At what strain along [11-20] under uniaxial stress would the volume per atom of BaCl2 (P-62m) reach 29.226 Å³, within 0.006 Å³? Calculations with SevenNet-l3i5+D3(BJ) in SevenNet 0.13.0 were used to find out. Only a fixed set of settings was available for the simulations: -1.5, -1, -0.5 and 0 %.

Starting at 0 %, the calculation returned 29.270 Å³. The value so far was too high. Since stretching a crystal usually gives it more volume, the next run used -0.5 %, which gave 29.229 Å³. That settled it. The result lay within the tolerance, and two runs had been enough.